The question here is at which biaxial strain in the (001) plane the strain normal to the plane of BaSn2PbO6 (Amm2) reaches −0.6 %, within 0.1 %. We answer it with PET-OMAD-S+D3(BJ) calculations in UPET. Runs can be done at -1, -0.5, +0.5 and +1 %, but not at any setting in between or beyond.

We start at −0.5 % and get 0.3 %.

The value we have is too high, and we know that a crystal that is stretched in a plane usually gets thinner across it. That points us to +0.5 %. This run gives −0.3 %.

Drawing a straight line through the last two points puts the target near +1.00 %, so we run at +1 %, the closest setting available, and get −0.7 %.

This result is close enough, so no further runs are needed.